Which of 16 crystals of space group P6_3/mmc has a maximum zone-centre phonon frequency without LO shift of 1313.9 cm⁻¹, within 20.0 cm⁻¹? We answer this by calculating the maximum zone-centre phonon frequency without LO shift of one candidate after another with PBEsol in GPAW 26.7.0. The following table lists the bulk modulus of the candidates, taken from earlier calculations.

| candidate | bulk modulus (GPa) |
|---|---|
| Pd | 209 |
| NaAuSe | 41 |
| Ti2AlB | 117 |
| Ti3GaC2 | 175 |
| OsB2 | 342 |
| Al | 82 |
| Li3Sb | 30 |
| Li3As | 36 |
| BaLiAs | 39 |
| NaBeBi | 32 |
| Cs3AgO | 8 |
| Al3Sn | 67 |
| Li3P | 41 |
| CsHgSb | 24 |
| C | 452 |
| TaC | 268 |

For crystals of space group P6_3/mmc, earlier results indicate that the maximum zone-centre phonon frequency without LO shift is mostly higher where the bulk modulus is higher. This trend guides the search.

1. For NaAuSe, the first candidate, the maximum zone-centre phonon frequency without LO shift comes out as 152.2 cm⁻¹.
2. This is below the target, so a crystal with a higher bulk modulus is next: C, with 452 GPa. It gives 1317.0 cm⁻¹.

C gives 1317.0 cm⁻¹, which meets the target, and the search ends.